Which of the crystals that contain phosphorus meets a target minimum direct gap?

Using FLEUR at the LDA level, we calculate the minimum direct gap of 8 crystals that contain phosphorus one at a time until a value of 0.311 eV, within 0.040 eV, is found. Structural relaxation was carried out beforehand at the HSE06 level. The mean atomic mass, already known for every candidate, is listed below.

```
candidate   structure  mean atomic mass (u)
SrCa2PN        P4/mmm                 42.55
CdGeP2          I-42d                 61.75
GaAlP2           P3m1                 39.66
Al3CuP2S2       P-4m2                 33.82
MgPbP2          I-42d                 73.36
ZnGeP2          I-42d                 49.99
Al3CuP2Se2      P-4m2                 45.55
Al3CuP2Te2      P-4m2                 57.70
```

Earlier results for crystals that contain phosphorus indicate that those with a higher mean atomic mass mostly have a smaller minimum direct gap, and this trend guides the choice of candidates.

The initial calculation, for Al3CuP2S2, returns a minimum direct gap of 1.264 eV. Since the result lies above the target, the next candidate should have a higher mean atomic mass. The choice is CdGeP2 (61.75 u), giving 0.622 eV. With the value too high, a higher mean atomic mass is sought, and MgPbP2 (73.36 u) is selected. It returns 0.336 eV. As this matches the target within the tolerance, the crystal sought has been found and the search terminates.